This search seeks the strain along [0001] under uniaxial stress for which NbVBC (R3m) has a volume per atom of 10.797 Å³, with a tolerance of 0.008 Å³. Each run is a PBE calculation performed in SIESTA 5.4.2. Calculations are available only at the following settings: 0, +1, +2 and +3 %.

At 0 %, the initial calculation yields 10.648 Å³.
So far the value is too low. It is known that stretching a crystal usually gives it more volume. The search therefore moves to +1 %, and the result is 10.697 Å³.
Drawing a straight line through the two most recent points, one expects the target at roughly +3.0 %. The run at +3 %, the nearest available setting, gives 10.801 Å³.
This value satisfies the tolerance, and the search therefore ends.